Aim: find the biaxial strain in the (11-20) plane at which AlB3N4 (P3m1) has a density of 3.37 g/cm³, within 0.01 g/cm³. The runs use PBE in VASP. Runs can only be done at -2, -1, 0, +1 and +2 %. Nothing in between is available.

The first run, at +2 %, gives 3.26 g/cm³. Because stretching a crystal usually lowers its density, and the current value is too low, +1 % is the setting to try next. It gives 3.32 g/cm³.

On a straight line through the last two results, the target would lie at about +0.2 %. The nearest setting to hand is 0 %. It gives 3.37 g/cm³. That meets the target: 0 %, with 3.37 g/cm³, after three runs in all.

The runs above are tabulated here in the sequence they were done.

```json
[
  {"strain (%)": 2, "density (g/cm³)": 3.26},
  {"strain (%)": 1, "density (g/cm³)": 3.32},
  {"strain (%)": 0, "density (g/cm³)": 3.37}
]
```